Search over biaxial strain in its plane for a chosen minimum direct gap of Sc2GeSe4 (single layer)

Question: at which biaxial strain in its plane does the minimum direct gap of Sc2GeSe4 (single layer) reach 0.80 eV, within 0.02 eV? I answer it with r2SCAN+rVV10 calculations in VASP 6.6.1. I can only run the calculations at -1.5, -0.75, 0, +0.75 and +1.5 %.

I start at −0.75 %, which gives 0.94 eV.

Too high, and the direction is unknown after one run. Second run at −1.5 %: 1.01 eV.

From a straight line through the last two runs the target should lie at about +0.75 %. At +0.75 %, the closest I can use, I get 0.77 eV.

With the target between the values at −0.75 % and +0.75 %, I pick 0 % between them. It gives 0.85 eV.

No setting reaches 0.80 eV within the tolerance. The neighbouring settings 0 % and +0.75 % give results on either side of it, but neither is close enough. The closest is +0.75 %, at 0.77 eV. A straight line between the two results reaches 0.80 eV at about +0.47 %.